This section finds the share of P replaced by As that gives GaP (zinc blende) a mean nearest-neighbour distance of 2.44 Å, within 0.01 Å. All runs used LDA as implemented in SIESTA. Only 0, 25, 50, 75 and 100 % are available as settings for the runs.

The run at 50 % gives 2.38 Å.

Since the result is too low, we tried 100 % to see the trend. It gives 2.45 Å.

The search stops here, since the result matches 2.44 Å within the tolerance.